The exercise asked which of 11 crystals that contain tin had a Debye temperature of 187.1 K, within 10.0 K. The Debye temperature was calculated with SevenNet-0 in SevenNet 0.13.0, one candidate at a time.

Before the search, we gathered the mean nearest-neighbour distance of each candidate from earlier calculations:

| candidate | structure | mean nearest-neighbour distance (Å) |
|---|---|---|
| Mg6GaSn | P4/mmm | 3.0778 |
| ZnSnSbAs | I2_12_12_1 | 2.5873 |
| Ba2NbSnO6 | Fm-3m | 2.2551 |
| Sn2Sb2O7 | Fd-3m | 2.1452 |
| GeSn2Pb | Pmm2 | 2.7793 |
| CaMg2Sn2S5 | I4/mmm | 2.6373 |
| Sn3N4 | P6_3/m | 2.0587 |
| SnSiO4 | P-3m1 | 1.7399 |
| MgSiGeSnN4 | P1 | 1.9073 |
| SiGeSn2O8 | P1 | 1.7728 |
| ZrNiSn | half-Heusler | 2.6679 |

The choice was guided by earlier results for crystals that contain tin: among them, a larger mean nearest-neighbour distance mostly came with a lower Debye temperature.

The first candidate was MgSiGeSnN4, whose Debye temperature came out as 456.2 K.

Since the last result was too high, a candidate with a larger mean nearest-neighbour distance was taken. For Mg6GaSn (3.0778 Å), 185.7 K was obtained.

The result was within the tolerance of the target, which identified this crystal as the one sought.